The task was to find the strain along [100] under uniaxial stress at which the volume per atom of Cd3TeSe2 (Cmc2_1) reached 28.93 Å³, within 0.02 Å³. This was determined with PET-OMAD-S+D3(BJ) calculations in UPET. The available runs covered -3.6, -2.4, -1.2 and 0 %, and nothing in between or beyond.

Run one was done at 0 % and gave 29.03 Å³. Because stretching a crystal usually gives it more volume, and because the value so far was too high, the search continued with −1.2 %. This run gave 28.93 Å³. That value lay within the tolerance, and the search was closed.